## Biaxial strain in the (001) plane and the density of Ba3ZrTi2O9 (P4mm): locating a target value

We want the density of Ba3ZrTi2O9 (P4mm) to be 6.02 g/cm³, within 0.01 g/cm³. The question is which biaxial strain in the (001) plane gives this. Calculations with PBEsol in VASP answer it. The allowed settings are 0, +0.75, +1.5 and +2.25 %. We cannot run a calculation at any other setting.

First, a run at 0 %. This gives 6.19 g/cm³. We have a value that is too high. It is known that stretching a crystal usually lowers its density. This points to +1.5 % as the next setting. That run gives 6.08 g/cm³. A linear estimate from the last two runs gives about +2.32 %. The nearest available setting is +2.25 %. There we get 6.02 g/cm³. This value is close enough to the target of 6.02 g/cm³. The search stops here.